# Searching among films that contain oxygen for a wanted electron affinity

Out of 12 films that contain oxygen, we look for a crystal whose electron affinity comes to 5.51 eV, allowing 0.20 eV. Its electron affinity is computed candidate by candidate with PBE in SIESTA. The structures used here were not relaxed with the same method but had been relaxed beforehand with PBEsol.

From earlier calculations, we know the band gap of each candidate. The values are collected in the table below.

\begin{tabular}{lrrr}
\hline
candidate & crystal structure & film & band gap (eV) \\
\hline
SnSiO4(010) & Cmmm & 6.4 Å & 1.7 \\
TaNO(001) & C2/m & 19.2 Å & 1.7 \\
CdAs2O6(11-20) & P-31m & 9.8 Å & 1.5 \\
SrCaTi2O6(100) & I-42m & 5.4 Å & 3.3 \\
NaNbO3(10-11) & R-3 & 8.9 Å & 3.8 \\
Mg2ZnSnO4(110) & I4mm & 6.5 Å & 1.9 \\
AgO(001) & I4\_1/a & 11.5 Å & 0.3 \\
La3YO6(11-20) & P3m1 & 5.8 Å & 3.0 \\
Al2SiGeO7(010) & Cm & 11.8 Å & 2.8 \\
TaNbO5(100) & Pmn2\_1 & 5.8 Å & 2.2 \\
Y2O3(0001) & R-3c & 10.0 Å & 2.9 \\
KSbO3(11-20) & R-3 & 5.4 Å & 2.5 \\
\hline
\end{tabular}

In earlier results for films that contain oxygen, a larger band gap has mostly been accompanied by a smaller electron affinity. We use this trend to decide which of the candidates to examine.

For the first candidate, Y2O3(0001), the electron affinity is found to be 0.48 eV. The result falls short of the target. We therefore choose AgO(001), with its smaller band gap of 0.3 eV, and the calculation gives 5.54 eV. This is within the tolerance around the target of 5.51 eV, so the crystal sought has been found.